The aim here is to find the biaxial strain in the (001) plane at which the density of ZrTi3Si2Ge2 (Pm) reaches 5.674 g/cm³ within 0.005 g/cm³, using r2SCAN calculations in VASP 6.6.1. Runs are available at -1.5, -1, -0.5 and 0 % and at no other settings, which means the setting in question can only be one of these.

The first run, at 0 %, gives 5.616 g/cm³. It is known that stretching a crystal usually lowers its density. With the current value too low, this pointed the search toward -0.5 %, and the run there gave 5.647 g/cm³. A linear estimate from the last two results places the target near -0.94 %. The closest setting available is -1 %, where the value is 5.677 g/cm³. Since the value is within the tolerance, the search ends at this run, having used three runs in total.